# Search for a target volume per atom among crystals of space group P6_3/mmc

Among 13 crystals of space group P6_3/mmc, we searched for one with a volume per atom of 17.8 Å³ to within 0.3 Å³. Each candidate was calculated in turn with PBE+U as implemented in VASP 6.6.1.

For all candidates, the mean atomic mass is known in advance, as listed below.

```
candidate   mean atomic mass (u)
Cs2RbV2F9                     45
Cs3Fe2F9                      49
Ba3SrV2O9                     50
Eu2ReTc3                     130
Cs4V2O7                       57
CsK2Ni2F9                     36
BaSrCr2O6                     42
Zn4GaFeO7                     38
ScMn4AlO7                     31
Sr3VRu2O9                     44
Eu2GdNi7B2                    74
Cs2KNi2F9                     42
Al2Co2O5                      28
```

For crystals of space group P6_3/mmc, earlier results indicate that the volume per atom is mostly larger where the mean atomic mass is higher. The choice of candidates follows this trend.

For the first candidate, CsK2Ni2F9, the volume per atom came out as 16.7 Å³. With the result below the target, we turned to Cs2KNi2F9, whose mean atomic mass of 42 u is higher. It yielded 17.8 Å³. It is therefore the crystal that was looked for. The search required two runs.